## Screening crystals that contain zinc for a target maximum zone-centre phonon frequency without LO shift

Which of 12 crystals that contain zinc has a maximum zone-centre phonon frequency without LO shift of 239.0 cm⁻¹, within 10.0 cm⁻¹? We calculated the maximum zone-centre phonon frequency without LO shift with MACE-MPA-0 in MACE 0.3.16, one candidate at a time. For each candidate, the volume per atom is already available from earlier calculations and is given in the table below.

```
candidate             volume per atom (Å³)
ZnCu3O4 (Imm2)                       11.22
ZnSnSeS (R3m)                        28.45
ZnO (wurtzite)                       12.42
Zn2CdCu2O5 (R3m)                     12.97
Zn2Cd2SeS3 (P3m1)                    24.03
ZnAlC (half-Heusler)                 12.18
Zn2PbSe3 (Immm)                      22.91
MgZnHgTe3 (P3m1)                     33.77
LiZnP2HO7 (P-1)                      10.76
Mg2ZnAg3 (R-3m)                      18.92
Mg2ZnCoO4 (P4mm)                      9.96
Mg4ZnS5 (C2/m)                       17.50
```

Earlier results for crystals that contain zinc show that those with a larger volume per atom mostly have a lower maximum zone-centre phonon frequency without LO shift. This trend was used to guide the choice among the candidates. The first candidate, Zn2PbSe3, gives a maximum zone-centre phonon frequency without LO shift of 148.9 cm⁻¹. The value lies below the target. The next candidate, Mg2ZnAg3, has a smaller volume per atom of 18.92 Å³ and gives 239.2 cm⁻¹. This agrees with the target of 239.0 cm⁻¹ within the tolerance, so this crystal is the one sought, identified after two runs.